Problem: at which biaxial strain in the (0001) plane does the band gap of WMoSe4 (P-6m2) reach 1.21 eV, within 0.01 eV? I answer this with GLLB-SC calculations in GPAW 26.7.0. I did not relax the structures again, as this had been done beforehand with PBE+D3(BJ). Only the following settings can be computed: -1.2, 0, +1.2 and +2.4 %.

The first run, at +2.4 %, gives 1.01 eV. Starting from the extreme setting gave a value that is too low, so I move inward to 0 %. The result is 1.23 eV. The target lies between the results at 0 % and +2.4 %, so I try +1.2 %, which lies between them. It gives 1.21 eV. The result lies within the tolerance, and I end the search.